# Dependence of the density of TiSe2 (CdI2 type) on the pressure and search for a target value

Runs at different values of the pressure were performed with PBE+D3(BJ) in VASP in order to bring the density of TiSe2 (CdI2 type) to 5.677 g/cm³, within 0.010 g/cm³. The set of settings for which runs are possible is limited to 0, 0.5, 1, 1.5 and 2 GPa.

The first calculation, at 1.5 GPa, gives 5.736 g/cm³. It is known that pressure raises the density. With the value so far too high, 0.5 GPa was therefore calculated next, giving 5.622 g/cm³.

A linear estimate from the last two runs places the target at about 0.98 GPa. The calculation is therefore performed at 1 GPa, the closest available setting, and yields 5.681 g/cm³. Since the deviation from 5.677 g/cm³ is within the tolerance, this setting was accepted and the search was terminated after three runs.